### Choosing the strain along [11-20] under uniaxial stress for a wanted volume per atom of Mo2Te3Se (P3m1)

Question: at which strain along [11-20] under uniaxial stress does the volume per atom of Mo2Te3Se (P3m1) reach 23.439 Å³, within 0.010 Å³? Calculations with LDA in CP2K 2026.2 answer it. Calculations can be done at 0, +0.5, +1 and +1.5 % and at no other settings.

At 0 %, the first run gives 23.413 Å³.

The current result is too low. This points to +0.5 %, because stretching a crystal usually gives it more volume, and the run at +0.5 % gives 23.481 Å³. The target of 23.439 Å³ falls between the results for 0 % and +0.5 %, and neither is close enough. The best available is 0 %, with 23.413 Å³. Interpolating linearly between the two gives about +0.19 %.